This search looked for the pressure at which GaInBi2O6 (P-6m2) had a volume per atom of 14.204 Å³, within 0.020 Å³. All runs used PBEsol in VASP. Runs could be carried out only at 0, 1.5, 3 and 4.5 GPa.

The first run, at 0 GPa, gave 14.351 Å³. The value at that point was too high. Since pressure lowers the volume per atom, the next run used 1.5 GPa, which gave 14.210 Å³. That result was close enough to 14.204 Å³, so the search stopped after two runs.